**Selecting one of the crystals that contain titanium by density of states near the Fermi level**

This section records a search among 16 crystals that contain titanium for one with a density of states near the Fermi level of 1.193 states/eV per atom, within 0.040 states/eV per atom. Each candidate was calculated in turn with PBE in CP2K.

For each candidate, the volume per atom is already known from earlier calculations. I collect these values in the following table.

```
candidate           volume per atom (Å³)
TiNbMo2 (P2/m)                      16.5
Sr2TiZnO6 (P4/mmm)                  12.6
TiTa2VC4 (C2/m)                     10.4
Hf2TiN3 (P-3m1)                     11.0
TiTaC (P3m1)                        13.5
TiCrN2 (P-6m2)                      10.4
ZrTiC2 (P-6m2)                      11.6
TiAu (CsCl type)                    17.5
Ti4Mo2BN (P-3m1)                    13.6
TiTaSi4 (Amm2)                      14.7
Ti5C2N3 (R-3m)                       9.8
ZrTi2NbSi4 (Pm)                     15.8
ZrTiTaV (Pmm2)                      17.8
TiNbSiGe (Pm)                       16.0
Ti4C3 (R3m)                         11.7
ZrTiN2 (P-6m2)                      11.0
```

I relied on a trend seen in earlier results for crystals that contain titanium: where the volume per atom is larger, the density of states near the Fermi level is mostly higher as well.

My first calculation was for TiNbSiGe. The result is 0.593 states/eV per atom. Too low, so I looked for a larger volume per atom and took ZrTiTaV (17.8 Å³). The result is 1.459 states/eV per atom. A straight line through the last two results puts the target at a volume per atom of about 17.2 Å³. Of the remaining candidates, TiAu comes closest (17.5 Å³), and it gives 1.174 states/eV per atom. This crystal meets the target of 1.193 states/eV per atom, and I ended the search here.